### Which of the single layers has the wanted effective electron mass

This entry searches 13 single layers for one whose effective electron mass is 0.408 mₑ to within 0.020 mₑ. Candidates are calculated one after another with rVV10, using the unnamed code.

Earlier calculations give the band gap of each candidate, as listed in the table below.

```json
[
  {"candidate": "Th2SeS5", "band gap (eV)": 1.520},
  {"candidate": "Ag2WSe4", "band gap (eV)": 1.100},
  {"candidate": "NiIClO8", "band gap (eV)": 1.015},
  {"candidate": "MoO3", "band gap (eV)": 1.763},
  {"candidate": "In2SeS", "band gap (eV)": 1.411},
  {"candidate": "Bi3SbTe5Se", "band gap (eV)": 0.821},
  {"candidate": "BiSbTeSe2", "band gap (eV)": 0.795},
  {"candidate": "WMoTe4", "band gap (eV)": 1.023},
  {"candidate": "SiBiTe3", "band gap (eV)": 1.322},
  {"candidate": "Sb6Te4Se4S", "band gap (eV)": 0.665},
  {"candidate": "SiS2", "band gap (eV)": 1.369},
  {"candidate": "ZnPbO2", "band gap (eV)": 1.552},
  {"candidate": "TiGeTe6", "band gap (eV)": 0.358}
]
```

For single layers, earlier calculations indicate that where the band gap is larger, the effective electron mass is mostly larger as well. This trend steers the search.

The search opens with ZnPbO2, for which the result is 0.437 mₑ. That is too high, so a crystal with a smaller band gap is chosen next: In2SeS, whose band gap is 1.411 eV. It gives 0.202 mₑ. A straight line through the last two results puts the target at a band gap of about 1.535 eV. Of the candidates left, Th2SeS5 comes nearest, at 1.520 eV, and gives 0.354 mₑ. After three runs, the closest result remains that of ZnPbO2, at 0.437 mₑ. The search rule and the values obtained so far indicate that the wanted crystal has a band gap between 1.520 eV and 1.552 eV, and as no untried candidate lies in that range, the search ends without a match.